## Finding the biaxial strain in the (001) plane that gives B2SbAs (P-4m2) a chosen in-plane stress

The question here is at which biaxial strain in the (001) plane the in-plane stress of B2SbAs (P-4m2) reaches -2.5 GPa, within 0.5 GPa. We answer it with r2SCAN calculations in VASP 6.6.1. The available settings are limited to -2, -1, +1 and +2 %.

We start at +2 % and get 4.8 GPa. Our current value is too high, and more stretching needs more tensile stress. The search therefore moves to +1 %, which gives 2.5 GPa. From a straight line through the previous two runs, the estimate is about -1.2 %. The next run is at -1 %, as near to it as we can get, giving -2.7 GPa. That is within the tolerance, so the search ends here.